This run series determines the biaxial strain in the (110) plane at which the mean nearest-neighbour distance of AlP (zinc blende) reaches 2.400 Å, within 0.001 Å. Each run is a GFN1-xTB calculation in tblite. Only the settings -1, -0.5, 0, +0.5 and +1 % are available for runs.

The search starts at 0 %. The result is 2.408 Å. The value so far is too high. Since stretching a crystal usually moves its atoms apart, the next setting is taken from the side this points to. That setting is −0.5 %. It gives 2.400 Å. This value lies within the tolerance. The search is complete after two runs.